For TiNb2MoN4 (P-3m1), I'm looking for the biaxial strain in the (0001) plane that gives a mean nearest-neighbour distance of 2.1904 Å ± 0.0006 Å, using PET-OMat-S in UPET. For this check, the available settings are -1.5, -1, -0.5 and 0 %, so the answer has to come from one of those.

Run 1 at 0 % comes out at 2.1987 Å.

The value so far is too high. Since stretching a crystal usually moves its atoms apart, the next run goes to -1 %, which gives 2.1905 Å. Close enough to the target of 2.1904 Å. Done after two runs.